**Searching among crystals of space group R-3c for a chosen minimum direct gap**

Which of these 13 crystals of space group R-3c has a minimum direct gap of 1.347 eV, within 0.200 eV? To find out, we calculate the minimum direct gap candidate by candidate, with r2SCAN+rVV10 in VASP 6.6.1. The table below summarizes the mean nearest-neighbour distance of each candidate, taken from earlier calculations.

```
candidate  mean nearest-neighbour distance (Å)
AlGaO3                                  1.8418
TaAgO3                                  2.0743
In2O3                                   2.1279
B2O3                                    1.3676
IrTe6Cl3                                2.7140
B2Se3                                   1.9579
Y2O3                                    2.2309
IrTe6I3                                 2.8081
CaCO3                                   1.5032
YAlO3                                   1.9545
IrTe6Br3                                2.7550
LaAlO3                                  2.0214
B2Te3                                   2.1708
```

The choice is guided by what earlier results show for crystals of space group R-3c. Within this group, a larger mean nearest-neighbour distance mostly comes with a smaller minimum direct gap. The first candidate is In2O3, and its minimum direct gap comes out as 1.814 eV. That lies above the target, so we look for a larger mean nearest-neighbour distance. The choice is Y2O3, whose mean nearest-neighbour distance is 2.2309 Å, and the result is 5.085 eV. Against our rule of thumb, Y2O3 takes us away from the target. Other factors besides the mean nearest-neighbour distance must matter, and we proceed with the search. Since the value is too high, the next candidate should have a larger mean nearest-neighbour distance. We take IrTe6I3, with 2.8081 Å, which gives 0.990 eV. The last two results give a linear estimate. The target should lie at a mean nearest-neighbour distance of about 2.7578 Å. Among those left, IrTe6Br3 is closest at 2.7550 Å. It yields 1.410 eV. This is close enough to the target, so we have found the crystal in question.